## Adjustment of the minimum direct gap of ScZn2CuSe4 (I-42m) through the biaxial strain in the (001) plane

Runs at different values of the biaxial strain in the (001) plane were performed with optB86b-vdW in VASP 6.6.1 in order to bring the minimum direct gap of ScZn2CuSe4 (I-42m) to 1.608 eV, within 0.006 eV. Only the settings -3, -2, -1 and 0 % could be sampled in the runs.

At -2 %, a value of 1.589 eV is obtained. This value is too low. Since a single run does not show in which direction the setting must be changed, a second calculation is performed at 0 %, which gives 1.447 eV. The previous step went in the wrong direction, so the next calculation is performed at -3 %, on the other side, and gives 1.604 eV. This result meets the target within the tolerance. The search was accordingly concluded, three runs having been made in all.

A complete list of the runs, arranged in the sequence in which they were carried out, is given in the table below.

| strain (%) | minimum direct gap (eV) |
|---|---|
| -2 | 1.589 |
| 0 | 1.447 |
| -3 | 1.604 |